### Screening crystals of space group I4_1/amd for a wanted band gap

This search covers 11 crystals of space group I4_1/amd and looks for a band gap of 2.9 eV within 0.2 eV, using LDA as implemented in Quantum ESPRESSO 7.5 for one candidate after another. Earlier calculations give the volume per atom for each candidate, as listed below.

| candidate | volume per atom (Å³) |
|---|---|
| NbO2 | 11.40 |
| Mo2N | 11.57 |
| Si | 14.81 |
| MgHfN2 | 10.81 |
| HfCdN2 | 12.28 |
| Ge | 17.93 |
| BSbO4 | 8.92 |
| Ti2N | 12.05 |
| ZrSiO4 | 10.67 |
| ZrO2 | 13.91 |
| NbBO4 | 8.61 |

To pick candidates we lean on earlier results for crystals of space group I4_1/amd: those with a larger volume per atom mostly have a smaller band gap. We start with HfCdN2, which gives 0.6 eV. That is too low, so next we take a crystal with a smaller volume per atom: BSbO4, whose volume per atom is 8.92 Å³. It gives 1.8 eV. Below target, so we go to NbBO4, whose volume per atom is smaller at 8.61 Å³. Result: 2.9 eV. This is close enough to the target of 2.9 eV, and the search ends with this crystal after three runs.